A mean nearest-neighbour distance of 3.038 Å, within 0.001 Å, was sought for Bi3Te2Se (P3m1) by varying the strain along [1-100] under uniaxial stress. All runs were performed with PBE+D3(BJ) in GPAW. No settings other than -4.5, -3, -1.5 and 0 % can be used in the calculations.

A first run was made at 0 % and gave 3.048 Å.

Because stretching a crystal usually moves its atoms apart, a value that is too high indicates on which side the next setting should lie. Accordingly, -1.5 % was tried, with a result of 3.038 Å. With this, the target was reached to within the tolerance after two runs in total.